This search looks for the strain along a shortest lattice vector under uniaxial stress that gives Pt2SnTe3SeS2 (single layer) a band gap of 1.197 eV ± 0.001 eV. The runs are made with PBEsol in GPAW. The available settings are limited to -2.4, -1.2, 0, +1.2 and +2.4 %.

The search starts at 0 %. The result is 1.176 eV. This is too low. One run does not show which way to go, so a second run follows at −2.4 %. It gives 1.010 eV. The direction was wrong, so the next run is at +1.2 %, on the other side. It gives 1.197 eV. The result is close enough to the target. No further runs are needed.

The runs, in the order in which they were made, are as follows.

```
strain (%)  band gap (eV)
0                   1.176
−2.4                1.010
1.2                 1.197
```